For Hg3Bi2S2Cl8 (C2/m), the biaxial strain in the (001) plane is varied until the volume per atom is 26.322 Å³ within 0.040 Å³. All runs use r2SCAN+D3(BJ) in GPAW 26.7.0. The settings open to calculation are -3, -2, -1 and 0 %, and no others.

The first run, at −2 %, gives 26.074 Å³. So far the result is too low, and because stretching a crystal usually gives it more volume, the search moves to 0 %: 26.561 Å³. By a straight line through the last two runs, the target lies near −1.0 %. At −1 %, the nearest available setting, the result is 26.318 Å³. The target is met at −1 % with 26.318 Å³, after three runs.